### Worked solution: matching the volume per atom of Al (fcc) by choice of share of Al replaced by Co

I want the share of Al replaced by Co at which Al (fcc) has a volume per atom of 13.279 Å³, to within 0.300 Å³. To find it, I run PBEsol calculations in GPAW. I can only carry out calculations at 0, 25, 50, 75 and 100 % and at no other setting.

At 100 % I obtain 10.491 Å³. Starting from the extreme setting gave a value that is too low, so I move inward to 50 %. The result is 11.331 Å³.

That moved toward the target but fell short. I continue to 25 % and get 13.367 Å³. That is close enough to the target of 13.279 Å³, and I stop.